## Matching a target shortest interatomic distance among crystals that contain ruthenium

To identify which of 9 crystals that contain ruthenium has a shortest interatomic distance of 2.08 Å within 0.02 Å, we calculate the candidates one at a time with PBEsol in the unnamed plane-wave code. For every candidate, the mean atomic mass is already known and appears in the following table.

| candidate | structure | mean atomic mass (u) |
|---|---|---|
| Ca2RuO4 | Cmce | 35 |
| RuP | Pnma | 66 |
| RuSi | CsCl type | 65 |
| Ru2AlC | P6_3/mmc | 60 |
| RuBr3 | P6_3/mcm | 85 |
| MoRuP | Pnma | 76 |
| Cr3Ru | Pm-3n | 64 |
| SrRuO3 | cubic perovskite | 47 |
| Sr2RuO4 | I4/mmm | 49 |

Among crystals that contain ruthenium, a higher mean atomic mass mostly goes with a larger shortest interatomic distance in earlier results. We use this trend to choose the next candidate.

The first candidate, RuSi, gives 2.52 Å. Being above the target, this points to a crystal with a lower mean atomic mass, and Ca2RuO4, at 35 u, yields 1.91 Å. The last two results place the target at a mean atomic mass of about 43 u on a straight line. Nearest among the remaining crystals is SrRuO3 (47 u), which gave 1.95 Å. Being below the target, this points to a crystal with a higher mean atomic mass, and Ru2AlC, at 60 u, yields 2.09 Å. The result identifies this crystal as the one sought.